The volume per atom of GaAlN2 (P-4m2) as a function of the pressure

At which pressure does the volume per atom of GaAlN2 (P-4m2) reach 10.32 Å³, within 0.04 Å³? We answer this with PBEsol calculations in VASP 6.6.1. The calculations are limited to a fixed set of settings, namely 0, 4, 8, 12 and 16 GPa.

The first run, at 4 GPa, gives 10.70 Å³.

So far the value is too high. Since pressure lowers the volume per atom, the next run moves to the side that this points to, with 8 GPa, and gives 10.51 Å³.

From a linear estimate based on the last two runs, the target lies at about 12.0 GPa. Running at 12 GPa, the nearest available setting, yields 10.33 Å³.

With the result inside the tolerance around the target of 10.32 Å³, the search is complete.